## Finding the biaxial strain in the (001) plane that gives Sc3AlN4 (Cmmm) a chosen mean nearest-neighbour distance

We want the mean nearest-neighbour distance of Sc3AlN4 (Cmmm) to come to 2.1756 Å, give or take 0.0010 Å, by changing the biaxial strain in the (001) plane. Each run is a calculation with PET-OMAD-S in UPET. Only the following settings are available for runs: -1.6, -0.8, 0, +0.8 and +1.6 %.

Starting at 0 %, we find 2.1663 Å.
Because stretching a crystal usually moves its atoms apart, a result that is too low points toward +0.8 %. Running at +0.8 %, we obtain 2.1713 Å.
Drawing a straight line through the last two results, we expect the target near +1.49 %. We run at +1.6 %, the closest setting available, and obtain 2.1758 Å.
That is within the tolerance, and the search is complete.